Here is the question. At which biaxial strain in the (0001) plane does the strain normal to the plane of Co5Cu (P-3m1) reach -0.4 %, within 0.1 %? We answer it with MACE-MPA-0 calculations in MACE. There are runs at -1.6, -0.8, +0.8 and +1.6 %. Those are the only settings we can use.

The search begins at -1.6 %, which gives 0.9 %. Right now we are too high. From physics, a crystal that is stretched in a plane usually gets thinner across it. So the next run should use -0.8 %. That run gives 0.4 %.

From a straight line through the last two runs, the target sits at roughly +0.48 %. Running at +0.8 %, the closest option, gives -0.4 %. That is close enough to the target. The search took three runs.

Here are all the runs from above, in the order they were made.

| strain (%) | normal strain (%) |
|---|---|
| -1.6 | 0.9 |
| -0.8 | 0.4 |
| 0.8 | -0.4 |